Finding a crystal with a given maximum zone-centre phonon frequency without LO shift among crystals of space group P3m1

Among 14 crystals of space group P3m1, the task is to identify a crystal whose maximum zone-centre phonon frequency without LO shift equals 269.9 cm⁻¹ within 20.0 cm⁻¹. Each candidate in turn is calculated with SevenNet-0 in SevenNet 0.13.0.

The volume per atom of each candidate, known from earlier calculations, is listed in the table below.

| candidate | volume per atom (Å³) |
|---|---|
| ScAlIn2N4 | 14.3 |
| Al2NiCuPt | 14.8 |
| SiGeSn2 | 28.8 |
| ZrHfVN3 | 10.8 |
| HgPb2Te2Se | 41.4 |
| Zn2CdHgS4 | 23.3 |
| HgZnTe2 | 33.0 |
| Hg6SeS5 | 27.7 |
| ZnCdHgS3 | 24.4 |
| ZrSi5C6 | 11.4 |
| ZnCd2HgTe4 | 34.7 |
| Hg2TeSe | 34.0 |
| Ni4Cu5Sn3 | 13.7 |
| Zn3SnO4 | 13.9 |

Among crystals of space group P3m1, earlier results show that those with a larger volume per atom mostly have a lower maximum zone-centre phonon frequency without LO shift. This trend guided the choice of candidates.

1. As a starting point, ZnCd2HgTe4 is calculated, giving a maximum zone-centre phonon frequency without LO shift of 155.8 cm⁻¹.
2. This is too low, so a crystal with a smaller volume per atom is tried next: Hg6SeS5, whose volume per atom is 27.7 Å³. It gives 258.4 cm⁻¹.

This crystal therefore meets the target of 269.9 cm⁻¹, and no further candidates need to be examined.